Which of the crystals of space group Pm reaches the wanted band gap?

Our aim is a crystal with a band gap of 2.49 eV, within 0.05 eV, among 13 crystals of space group Pm. We calculate candidates one after the other with HSE06@PBE in GPAW 26.7.0. A relaxation with r2SCAN provides the crystal structures for these calculations. The following table gives the known mean atomic mass for each candidate.

```
candidate     mean atomic mass (u)
Y3Al3Ga2N8                   37.45
Zn4Cd4Te5Se3                 99.13
ZnCd3Te4                    114.13
ZnCd3Se4                     89.81
ZrZnAl2N4                    33.32
Mg6TeSe3S2                   47.87
ZnCd4HgTe6                  123.43
MgCdSn2O4                    54.77
Al6As5P                      47.29
Al5InSbAs5                   62.18
MgZnCd2O4                    47.31
ZnCd3S4                      66.36
Mg2Zn3Cd3O8                  44.37
```

Earlier results for crystals of space group Pm show that those with a higher mean atomic mass mostly have a smaller band gap, and this guides the choice.

The search begins with ZnCd3Se4. Its band gap is 1.48 eV.

We are below the target and move to a lower mean atomic mass: Al6As5P, at 47.29 u, yields 2.01 eV.

The last value lies below the target, so the next candidate needs a lower mean atomic mass. We choose ZrZnAl2N4 (33.32 u), which gives 3.73 eV.

A linear estimate from the last two results suggests a mean atomic mass of roughly 43.39 u. The closest remaining candidate is Mg2Zn3Cd3O8, with 44.37 u, whose calculation yielded 2.10 eV.

By linear estimate from the last two results, the target lies near a mean atomic mass of 41.73 u. The closest remaining candidate, Y3Al3Ga2N8 at 37.45 u, gives 2.49 eV.

The result identifies this crystal as the one sought, which completes the search.